This page records a search among 10 crystals of space group Pmn2_1 that contain germanium for a density of 13.857 g/cm³, within 0.300 g/cm³. Each candidate is calculated in turn with r2SCAN in GPAW.

The mean atomic mass is already known for each candidate and is listed below.

```json
[
  {"candidate": "Pt2SiGe", "mean atomic mass (u)": 122.72},
  {"candidate": "Pd2GeSn", "mean atomic mass (u)": 101.05},
  {"candidate": "CdAg2GeS4", "mean atomic mass (u)": 66.13},
  {"candidate": "PtIrGe2", "mean atomic mass (u)": 133.14},
  {"candidate": "PtIrSiGe", "mean atomic mass (u)": 122.00},
  {"candidate": "NiRuGe2", "mean atomic mass (u)": 76.26},
  {"candidate": "TiCoSiGe", "mean atomic mass (u)": 51.88},
  {"candidate": "PtRuSiGe", "mean atomic mass (u)": 99.22},
  {"candidate": "CoNiGe2", "mean atomic mass (u)": 65.72},
  {"candidate": "HfPtGe2", "mean atomic mass (u)": 129.71}
]
```

Among crystals of space group Pmn2_1 that contain germanium, a higher mean atomic mass has mostly been found together with a higher density in earlier results. The choice of the next candidate was guided by this.

The search is started with PtIrSiGe. Its density is found to be 13.280 g/cm³. Since the value is too low, a higher mean atomic mass is looked for. HfPtGe2 (129.71 u) is chosen and gives 12.023 g/cm³. For HfPtGe2, the value moved away from the target, contrary to the rule of thumb. The mean atomic mass is therefore not the only factor, and the search goes on. With the result below the target, PtIrGe2 is calculated next, as its mean atomic mass of 133.14 u is higher. This yields 13.915 g/cm³. With this, the sought crystal is found, and no further candidates were calculated.